This search looked for a band gap of 1.390 eV, within 0.060 eV, among 13 crystals of space group P3m1. The band gap was computed candidate by candidate with r2SCAN+D3(BJ) in VASP 6.6.1. Before these calculations, the structures were relaxed with r2SCAN.

Each candidate's mean atomic mass was available in advance and is tabulated here.

| candidate | mean atomic mass (u) |
|---|---|
| LuZnCuAs2 | 90.75 |
| InBSb2 | 92.29 |
| SiPb7 | 184.81 |
| AlIn2SbP2 | 73.39 |
| AlGa2InP4 | 50.64 |
| AlGa2InAs4 | 72.62 |
| SiC | 20.05 |
| Al2SbP | 51.67 |
| Ga2InAs2P | 72.51 |
| Zn4TeSe2S | 72.39 |
| AlIn2Sb2P | 88.52 |
| Ga2InBi2P | 117.20 |
| In5Cu6Ag | 88.60 |

Among crystals of space group P3m1, a higher mean atomic mass had mostly gone with a smaller band gap in earlier results. The search used this as a guide, within crystals of space group P3m1 only.

The search began with Ga2InBi2P, which gave 0.000 eV.

The result lay below the target. The next candidate, AlGa2InP4, had a lower mean atomic mass (50.64 u) and gave 1.423 eV.

This crystal met the target, so the search stopped here.